Which strain along [110] under uniaxial stress brings the volume per atom of Si3Ge5Sn2 (I-4m2) to 24.527 Å³? We accept anything within 0.008 Å³. To find out, we run SevenNet-l3i5 in SevenNet. Nothing between the listed points is computed. The available settings are -2.4, -1.6, -0.8 and 0 %.

First try: -2.4 %. That gives 24.422 Å³. Right now we are too low. From physics, stretching a crystal usually gives it more volume. So the next run should use -0.8 %. That run gives 24.531 Å³. This is close enough to 24.527 Å³. We are done, after two runs.